# Search over pressure for a target volume per atom in Rb2BrF (P4/mbm)

We asked at which pressure the volume per atom of Rb2BrF (P4/mbm) reaches 28.97 Å³, to within 0.40 Å³, and answered this with PBE calculations in the unnamed code. The setting can take only the values 0, 2, 4 and 8 GPa, and no other values were available for the calculations.

We started at 0 GPa, which gives 32.35 Å³. At this point the value is too high. It is known that pressure lowers the volume per atom. Following this, we chose 4 GPa, which gives 26.66 Å³.

Fitting a straight line to the last two points gives an estimate of about 2.4 GPa. The next run is at the nearest available setting, 2 GPa, and gives 28.77 Å³. With this, the target of 28.97 Å³ is met within the tolerance, and the search is finished after three runs.